For Mg2GeSnO6 (Cm), which biaxial strain in the (100) plane gives a volume per atom of 12.05 Å³, to within 0.01 Å³? Calculations with PET-OMat-S, run in UPET, will tell us. The runs are restricted to -1.5, -1, -0.5 and 0 %, and no other settings can be used.

We start at -0.5 %, which gives 12.18 Å³. At this stage the value is too high. We know that stretching a crystal usually gives it more volume, so we move to -1 % and obtain 12.12 Å³.

A straight line through the last two runs reaches the target at about -1.58 %. The nearest available setting is -1.5 %, which gives 12.05 Å³. The run at -1.5 % gives 12.05 Å³, close enough to 12.05 Å³. The search is complete after three runs.